Which of the crystals of three elements has the wanted band gap

Among 11 crystals of three elements, we look for a band gap of 5.7 eV, within 0.3 eV. Calculations with HSE06 in VASP test the candidates one after another. The geometry was not relaxed here. That step used PBEsol beforehand.

We already have the mean atomic mass for all candidates:

```
candidate  structure  mean atomic mass (u)
MnNiF6           R-3                 28.45
Ca2MgO3         Immm                 25.41
ScAlO3           R32                 23.99
Hg4TeS3         P3m1                128.27
GaCuS2      P6_3/mmc                 49.35
K2NiO2        I4/mmm                 33.78
GaTlTe2       P4/mmm                132.33
ScAlO3            R3                 23.99
PbTe2O5       P2_1/c                 67.80
Ti3GeO8         P312                 28.69
SiGeO4         I-4m2                 27.45
```

For crystals of three elements, earlier results help. When the mean atomic mass is higher, the band gap is mostly smaller. The choice follows this trend.

The first candidate is PbTe2O5. Its band gap comes out at 3.8 eV. Below target, so the search turns to a lower mean atomic mass. K2NiO2 has 33.78 u and gives 3.6 eV. This goes against the rule of thumb. K2NiO2 moved the result away from the target. Other factors matter besides mean atomic mass. The search continues. Since the value falls short of the target, the search moves to a lower mean atomic mass. ScAlO3 (R32), at 23.99 u, gives 6.4 eV. A straight line through the last two results puts the target at a mean atomic mass of about 26.44 u. Of those left, SiGeO4 comes nearest, at 27.45 u. It gives 5.3 eV. The value is below the target. Next is Ca2MgO3, with a lower mean atomic mass of 25.41 u. It gives 5.9 eV. It meets the tolerance. This crystal is the answer, found after five runs.